Matching a given ionisation energy among films with (100) faces

This section searches 9 films with (100) faces for one whose ionisation energy is 6.0 eV, within 0.1 eV. Each candidate is calculated separately with r2SCAN in the unnamed code. Earlier calculations give the following values of mean nearest-neighbour distance for the candidates.

```
candidate	crystal structure	film	mean nearest-neighbour distance (Å)
Ga3As2P(100)	Imm2	3.9 Å	2.3308
GaInO3(100)	C2/m	6.4 Å	1.9084
Al4GaSb5(100)	Imm2	8.7 Å	2.6513
Sr2TaGaO6(100)	I4/m	8.3 Å	2.0202
TiO2(100)	Pbcn	6.8 Å	1.8346
Pb7Se2S5(100)	C2/m	8.2 Å	2.7408
MgAg2GeTe4(100)	I-42m	12.7 Å	2.6474
AlGa4P5(100)	Imm2	3.9 Å	2.2779
LaClO(100)	P4/nmm	10.3 Å	2.5782
```

For films with (100) faces, a larger mean nearest-neighbour distance has in earlier results usually been accompanied by a lower ionisation energy. The next candidate was selected accordingly.

The first candidate is LaClO(100), with a calculated ionisation energy of 5.8 eV. This result is too low, so a crystal with a smaller mean nearest-neighbour distance is taken next: Ga3As2P(100), with 2.3308 Å. It gives 5.6 eV. Ga3As2P(100) does not follow the rule of thumb, as its result lies further from the target. Factors other than the mean nearest-neighbour distance thus contribute. The search proceeds. To raise the result, a candidate with a smaller mean nearest-neighbour distance is selected: Sr2TaGaO6(100) (2.0202 Å), giving 6.1 eV. As the result lies within the tolerance, the search ended with this crystal.